Tuning the mean nearest-neighbour distance of Zr2HfTiO8 (Pm) by biaxial strain in the (010) plane

At which biaxial strain in the (010) plane does the mean nearest-neighbour distance of Zr2HfTiO8 (Pm) reach 2.026 Å, within 0.001 Å? PBE calculations in GPAW answer this. The answer is limited to the computed settings, which are -1.5, -1, -0.5 and 0 %.

At 0 %, the starting point, the result is 2.033 Å.

The value so far is too high. Since stretching a crystal usually moves its atoms apart, the next run uses -1 %, which gives 2.027 Å.

The result lies within the tolerance, and the search stops here.